The goal is a lattice parameter c of 9.687 Å for SrSbP (P4/nmm), with a tolerance of 0.040 Å, and the setting we vary is the share of P replaced by Bi. Each run is an r2SCAN calculation in VASP. We can only run the calculation at a fixed set of settings, namely 0, 25, 50, 75 and 100 %.

Our first setting is 50 %, and it gives 9.214 Å. We're below the target, and from one run we can't see which way to go. The next run, at 0 %, gives 8.803 Å. That step went the wrong way, so we go to the other side, to 75 %. It gives 9.459 Å. That step went the right way, but not far enough, so we go further, to 100 %. It gives 9.668 Å. That is within the tolerance, so the search ends here, after four runs.